Calculations with r2SCAN in the unnamed plane-wave code were run one candidate at a time to find which of 8 crystals of space group P-4 gives a band gap of 1.167 eV within 0.100 eV. The volume per atom of each candidate was already known from earlier calculations and is listed below.

```
candidate	volume per atom (Å³)
ZnGeAsP	21.17
MgSiSbAs	26.53
MgCdSi2As2P2	22.30
NaLiI6O16	15.53
ScGaP2O8	16.99
ScGaAs2O8	18.38
LiI3O8	14.79
ScGaN2O8	11.98
```

Previous results for crystals of space group P-4 had shown that a larger volume per atom was mostly accompanied by a smaller band gap, and the next pick was based on this.

A first calculation for LiI3O8 returned 3.579 eV. To bring the value down, a larger volume per atom was needed. MgCdSi2As2P2, at 22.30 Å³, was calculated and returned 1.659 eV. The value was above the target. MgSiSbAs followed, with a larger volume per atom of 26.53 Å³, and yielded 1.256 eV. This crystal matched the requirement, and the search ended after three runs.